The aim is to find the share of Pd replaced by Cu at which Pd (fcc) has a volume per atom of 13.1 Å³, within 0.2 Å³. Method: PET-OMAD-S in UPET. The search is limited to 0, 25, 50, 75 and 100 %, as runs at other settings are not possible.

The search starts at 0 %, with a result of 14.5 Å³. Starting at the extreme setting left a value that is too high. Every remaining setting lies on one side. The next run uses 25 % and gives 13.8 Å³. A straight line through the last two runs reaches the target at about 50 %. The nearest available setting is 50 %, which gives 13.0 Å³. The result lies within the tolerance, so no further run is needed.